At which strain along [001] under uniaxial stress does the uniaxial stress of LuYSi2O7 (C2) reach -1.9 GPa, within 0.2 GPa? Calculations with PET-MAD-S 1.6 in UPET are used to answer this question. Within this study, a crystal can be computed at -1.6, -0.8, +0.8 and +1.6 % only.

An initial run is made at -0.8 %, and it gives -1.0 GPa. It is well established that more stretching needs more tensile stress. As the current result was too high, the setting -1.6 % was the sensible next choice, and it returned -1.9 GPa. The result falls within the tolerance, which concludes the search.